The pressure is varied until the Fermi velocity of CoPd (R-3m) lies within 0.01 ×10⁵ m/s of 3.66 ×10⁵ m/s. The Fermi velocity is obtained with PBEsol in VASP. Only the settings 0, 3, 6, 9 and 12 GPa are available for calculation.

A first calculation at 3 GPa gives 3.61 ×10⁵ m/s.

This value is too low. One run does not show which way to move, so a second run is made at 6 GPa. It gives 3.67 ×10⁵ m/s. The deviation from 3.66 ×10⁵ m/s is within the tolerance. In total, the search took two runs.